To find the biaxial strain in the (010) plane at which Sr2Hf2SiCl5 (Immm) has a density of 4.958 g/cm³ (within 0.007 g/cm³), calculations were run with MACE-MPA-0 using MACE 0.3.16. The data set contains runs for -0.5, 0, +0.5 and +1 %, and for no other settings.

At 0 %, the first calculation gives 5.009 g/cm³.

The value so far is too high. Since stretching a crystal usually lowers its density, the next run uses +0.5 %, which gives 4.978 g/cm³.

A linear estimate from the last two runs gives about +0.82 %. The next run is therefore at +1 %, the nearest available setting, and the result is 4.945 g/cm³.

The results for +0.5 % and +1 % bracket the target of 4.958 g/cm³. These are neighbouring settings, and neither gives a result inside the tolerance. The best available is +1 %, which gives 4.945 g/cm³. Drawing a straight line between the two results, the target would be reached at about +0.80 %.